## Tuning the mean nearest-neighbour distance of Si5Ge2C3 (C2) by varying the thickness of a film with (100) faces

Here it is shown how the thickness of a film with (100) faces can be found at which the mean nearest-neighbour distance of Si5Ge2C3 (C2) equals 2.0143 Å to within 0.0004 Å. Each run is a calculation with PBEsol in GPAW 26.7.0. The choice of settings is limited, since a run can be set up only at 3.8, 7.6, 11.4 and 15.3 Å.

First, the calculation is run at 3.8 Å, giving 1.9674 Å. A value that is too low was found at the first setting, which lies at the edge of the available range. All remaining candidates are on one side of it. 7.6 Å is therefore chosen, and the result is 1.9702 Å. Since the last step was in the right direction but too short, the next run is made at 11.4 Å, further along. It gives 2.0133 Å. The direction of the last step was correct, but a larger change is needed. The calculation is therefore repeated at 15.3 Å, and 2.0142 Å is found. The result is close enough to the target, 2.0143 Å, and no further runs are needed. In total, four runs were made.

In the following table, the runs are shown in the sequence in which they were made.

```
thickness (Å),mean nearest-neighbour distance (Å)
3.8,1.9674
7.6,1.9702
11.4,2.0133
15.3,2.0142
```